**Adjustment of biaxial strain in the (100) plane to a target density in Ti3NbO8 (C2/m)**

We determine the biaxial strain in the (100) plane for which the density of Ti3NbO8 (C2/m) comes to 4.63 g/cm³, within 0.01 g/cm³, by a sequence of calculations with PBEsol in VASP 6.6.1. At settings other than -2.4, -1.2, 0, +1.2 and +2.4 %, no runs could be done.

A first run is made at 0 %. It gives 4.71 g/cm³.

The current result is too high, and stretching a crystal usually lowers its density. This fixes the side on which the next setting is chosen. At +1.2 % the calculation gives 4.67 g/cm³.

By a linear estimate based on the last two runs, the target lies at about +2.4 %. The next run is therefore at +2.4 %, with the result 4.63 g/cm³.

The deviation from the target is now within the tolerance, and the search is concluded.